Locating a wanted work function among films that contain tantalum

To find a work function of 4.741 eV, within 0.040 eV, among 13 films that contain tantalum, we evaluate the candidates one at a time with r2SCAN in the unnamed plane-wave code.

The table below collects the mean nearest-neighbour distance of every candidate, taken from earlier calculations.

| candidate | crystal structure | film | mean nearest-neighbour distance (Å) |
|---|---|---|---|
| Ta10Ni2Si3(101) | – | 10 Å, Ni at the surface | 2.5459 |
| Ta2VC3(010) | Immm | 10.9 Å | 2.1201 |
| TiTaSi4(010) | Amm2 | 3.5 Å | 2.4430 |
| Ta3WMo2(110) | P4/mmm | 6.8 Å | 2.7528 |
| Ta2CS(11-20) | R-3m | 11.3 Å | 2.2559 |
| TaNb4Mo5(110) | P4/mmm | 9.0 Å | 2.7223 |
| Ta2C(001) | Fd-3m | 6.6 Å | 2.1500 |
| Ta10CuRuW8(110) | – | 9 Å, Cu at the surface | 2.7045 |
| TaNbAl6(010) | C2/m | 7.7 Å | 2.6873 |
| Ti2Ta3C5(110) | – | 8 Å, Ti at the surface | 2.0115 |
| Ta2Nb4C3(110) | C2/m | 9.2 Å | 2.1301 |
| TaNb2P3(11-20) | P-6m2 | 10.0 Å | 2.4937 |
| Ta6V7(10-11) | R-3m | 12.8 Å | 2.5919 |

For films that contain tantalum, earlier results link a larger mean nearest-neighbour distance to a larger work function in most cases, and the search relies on this link.

A calculation for Ta10Ni2Si3(101), the first candidate, yields 4.340 eV. Since the value is too low, the search moves to Ta3WMo2(110), whose mean nearest-neighbour distance is larger at 2.7528 Å. Its result is 4.741 eV. This crystal is the one the search looks for, so the search ends.